# Finding a crystal with a set maximum atomic spin moment among films with (010) faces

Among 15 films with (010) faces, which reaches a maximum atomic spin moment of 2.25 μB to within 0.10 μB? Quantum ESPRESSO calculations with PBE, one candidate at a time, will tell. Table: mean nearest-neighbour distance of each candidate, from earlier calculations.

```json
[
  {"candidate": "TiRuO4(010)", "crystal structure": "Cmmm", "film": "6.7 Å", "mean nearest-neighbour distance (Å)": 1.8916},
  {"candidate": "CoNiCu(010)", "crystal structure": "Imm2", "film": "5.4 Å", "mean nearest-neighbour distance (Å)": 2.4735},
  {"candidate": "Fe3Co5W2(010)", "crystal structure": "–", "film": "10 Å, W at the surface", "mean nearest-neighbour distance (Å)": 2.4498},
  {"candidate": "VBiN2F2(010)", "crystal structure": "Cmmm", "film": "7.5 Å", "mean nearest-neighbour distance (Å)": 2.0060},
  {"candidate": "Ti2CrN3(010)", "crystal structure": "Immm", "film": "4.2 Å", "mean nearest-neighbour distance (Å)": 2.0394},
  {"candidate": "ScMnAu4(010)", "crystal structure": "C2/m", "film": "3.6 Å", "mean nearest-neighbour distance (Å)": 2.6633},
  {"candidate": "TiTaO4(010)", "crystal structure": "Cmmm", "film": "10.2 Å", "mean nearest-neighbour distance (Å)": 1.9659},
  {"candidate": "FeCo(010)", "crystal structure": "Cmmm", "film": "16.1 Å", "mean nearest-neighbour distance (Å)": 2.4348},
  {"candidate": "Na2MnCl4(010)", "crystal structure": "Pbam", "film": "12.0 Å", "mean nearest-neighbour distance (Å)": 2.5863},
  {"candidate": "Ni2Pt(010)", "crystal structure": "P2_1/m", "film": "5.3 Å", "mean nearest-neighbour distance (Å)": 2.4595},
  {"candidate": "CrAs(010)", "crystal structure": "–", "film": "7 Å, As at the surface", "mean nearest-neighbour distance (Å)": 2.4685},
  {"candidate": "CoCu3Ag(010)", "crystal structure": "Imm2", "film": "3.7 Å", "mean nearest-neighbour distance (Å)": 2.5231},
  {"candidate": "MnFeCo2(010)", "crystal structure": "Immm", "film": "4.1 Å", "mean nearest-neighbour distance (Å)": 2.3893},
  {"candidate": "FeCoB2(010)", "crystal structure": "Pmc2_1", "film": "11.8 Å", "mean nearest-neighbour distance (Å)": 1.9282},
  {"candidate": "MnIrSi(010)", "crystal structure": "Pnma", "film": "7.7 Å", "mean nearest-neighbour distance (Å)": 2.4377}
]
```

Guide for the choice: in earlier results for films with (010) faces, the maximum atomic spin moment was mostly larger where the mean nearest-neighbour distance was larger. The calculation for Fe3Co5W2(010), the first candidate, yields 2.71 μB. The value exceeds the target, so the next candidate has a smaller mean nearest-neighbour distance. FeCo(010), at 2.4348 Å, gives 2.88 μB. FeCo(010) breaks the rule of thumb: its result lies further from the target, so more than the mean nearest-neighbour distance plays a part. Since that is too high, MnFeCo2(010), with a smaller mean nearest-neighbour distance of 2.3893 Å, is next. Result: 3.43 μB. Against the rule of thumb, the value for MnFeCo2(010) is further from the target. The mean nearest-neighbour distance is clearly not the whole story. Since that is too high, Ti2CrN3(010), with a smaller mean nearest-neighbour distance of 2.0394 Å, is next. Result: 2.17 μB. It meets the target 2.25 μB, and the search ends with this crystal.